Out of 10 films with (010) faces, the aim was to find one with an ionisation energy of 5.1 eV, allowing 0.1 eV. Candidates were calculated one after another with PBE+D3 in CP2K. All crystal structures had been relaxed beforehand with PBEsol.

Earlier calculations had given the band gap for every candidate. These values are collected in the following table.

```
candidate	crystal structure	film	band gap (eV)
CsPbBr3(010)	Pnma	6.8 Å	3.48
CdAs(010)	Pbca	3.9 Å	0.92
Si6As2N4O3(010)	–	8 Å, As at the surface	0.78
SiGe2Sn(010)	Fmm2	4.9 Å, H-capped	1.39
Hg6Te5Se(010)	Cm	6.8 Å	0.78
Al2GaIn3N6(010)	Cm	10.0 Å	0.81
Si6Sb2N4O3(010)	–	8 Å, Sb at the surface	1.36
Si2N2O(010)	–	8 Å, N at the surface	3.03
Li2Ga2Se3S(010)	Cm	5.9 Å	1.54
BiF3(010)	Pnma	7.2 Å	4.42
```

The choice was guided by earlier results for films with (010) faces: among them, a larger band gap mostly came with a higher ionisation energy.

A first run was made for Si2N2O(010), giving 6.6 eV.

The last value exceeded the target, so Li2Ga2Se3S(010), with its smaller band gap of 1.54 eV, was calculated next, giving 5.8 eV.

Since the last result was too high, a candidate with a smaller band gap was taken. For Al2GaIn3N6(010) (0.81 eV), 5.2 eV was obtained.

The result was within the tolerance of the target, which identified this crystal as the one sought.